The aim is to find, among 12 crystals of space group R-3m, a crystal whose longitudinal speed of sound is 9.481 km/s within 0.100 km/s. We calculate one candidate after another, using SevenNet-0 in SevenNet 0.13.0.

Each candidate comes with a known mean atomic mass, as listed below.

| candidate | mean atomic mass (u) |
|---|---|
| Mg2ZnCdO4 | 36.30 |
| ZrPbN2 | 81.61 |
| CoCu | 61.24 |
| Sr2NF | 52.06 |
| Y3InN4 | 54.70 |
| Fe2CoNi | 57.33 |
| YGaN2 | 46.66 |
| MgPbSe2 | 97.36 |
| NdSiO | 62.77 |
| Cu3AgO2 | 55.08 |
| Y3GaN4 | 49.06 |
| Si3Ge3N8 | 29.59 |

Within crystals of space group R-3m, earlier results show the mean atomic masses and longitudinal speeds of sound mostly moving in opposite directions, with a higher mean atomic mass usually meaning a lower longitudinal speed of sound. This is what guides our choice. For the first candidate, YGaN2, the calculation gives 5.815 km/s. The result is below the target, so we pick a crystal with a lower mean atomic mass. Si3Ge3N8, at 29.59 u, gives 9.477 km/s. With this result inside the tolerance, the search has found its crystal after two runs.